The task is to pick from 12 crystals that contain silicon the one whose bulk modulus is 71 GPa, to within 5 GPa. Each candidate in turn is calculated with PET-OMat-S, using UPET. From earlier calculations, the candidates have these volumes per atom:

| candidate | structure | volume per atom (Å³) |
|---|---|---|
| Be2SiGeAs4 | I-4 | 19.832 |
| ZrTi2NbSi4 | Pm | 15.760 |
| SiGe3Sn2 | Cm | 27.224 |
| Ti2Ta2Si3Ge | Pm | 15.843 |
| Zr3Co3SiGe2 | P-62m | 15.299 |
| Pd3Pt3Si2Ge | P-6 | 15.061 |
| Si3C | P3m1 | 14.759 |
| SiPb3 | P6_3mc | 36.714 |
| CoAuSi2 | Pmc2_1 | 14.235 |
| Co7NiSi8 | R3 | 10.909 |
| HfSiS | P4/nmm | 16.718 |
| SiGe | R3 | 21.944 |

For crystals that contain silicon, earlier results show that a larger volume per atom mostly goes with a lower bulk modulus. This guides the choice.

The first candidate is Co7NiSi8. Its bulk modulus comes out as 219 GPa. We need to come down, so we choose SiGe3Sn2, whose volume per atom is larger, at 27.224 Å³. This gives 51 GPa. The value is too low. Next comes SiGe, whose volume per atom is smaller, at 21.944 Å³. It gives 72 GPa. This is the crystal we looked for.